### Finding a crystal with a chosen minimum direct gap among crystals of three elements

We have 11 crystals of three elements and want one whose minimum direct gap is 1.42 eV, give or take 0.08 eV. We calculate the minimum direct gap for one candidate after another with r2SCAN+rVV10 in the unnamed plane-wave code.

The mean atomic mass is known for each crystal, and we list it below:

| candidate | structure | mean atomic mass (u) |
|---|---|---|
| Ca2PtO4 | Pbam | 48 |
| V3Ga3N8 | P-6 | 34 |
| Li2HN | R3m | 7 |
| CaCo2O4 | Pmmn | 32 |
| HgZnTe2 | I-42d | 130 |
| Ca4P2O | I4/mmm | 34 |
| PbSb2O6 | R3 | 61 |
| ZrSi6C7 | R3m | 25 |
| SiPbC2 | P3m1 | 65 |
| CaTiO3 | cubic perovskite | 27 |
| MgPbO3 | R3c | 56 |

For crystals of three elements, earlier results tell us something useful: when the mean atomic mass is higher, the minimum direct gap is mostly smaller. So we let the mean atomic mass steer the search. We start with SiPbC2, and its minimum direct gap comes out at 0.88 eV. That is too low, so we pick a crystal with a lower mean atomic mass: Ca2PtO4, at 48 u, which gives 1.76 eV. A straight line through the last two results aims at a mean atomic mass near 55 u. So we run MgPbO3, whose mean atomic mass of 56 u is the closest left, and get 1.40 eV. This crystal fits 1.42 eV, and the search ends here after three runs.